Which of the crystals that contain selenium has the required effective hole mass

We look among 9 crystals that contain selenium for one with an effective hole mass of 0.371 mₑ, to within 0.010 mₑ. Each candidate is calculated separately with PBE+D3(BJ) in SIESTA 5.4.2. Before these calculations, all structures had been relaxed with PBE.

From earlier calculations, the minimum direct gap of each candidate is already known:

\begin{tabular}{lr}
\hline
candidate & minimum direct gap (eV) \\
\hline
Mg2Zn2TeSe3 (Fmm2) & 1.70 \\
Cd7Te2Se2S3 (Imm2) & 0.44 \\
Zn2Cd5HgSe8 (P3m1) & 0.31 \\
Sb4Te5Se (Cm) & 0.31 \\
ZnCdSeS (P3m1) & 0.85 \\
MgZn6Se7 (R3m) & 1.42 \\
Mg3Cd3SeS5 (P3m1) & 1.79 \\
MgZnSe2 (P6\_3mc) & 1.74 \\
Zn5SeS4 (R3m) & 1.72 \\
\hline
\end{tabular}

In earlier results for crystals that contain selenium, candidates with a larger minimum direct gap mostly showed a larger effective hole mass. That trend guides the selection here.

Starting with MgZn6Se7, we obtain 0.291 mₑ. The result falls short, so we pick Mg3Cd3SeS5, with a larger minimum direct gap of 1.79 eV. Its result is 0.567 mₑ. A straight line through the last two results suggests a minimum direct gap near 1.53 eV. Mg2Zn2TeSe3, at 1.70 eV, is the nearest remaining candidate and yields 0.369 mₑ. This crystal falls within the tolerance of the target, so the search ends with it.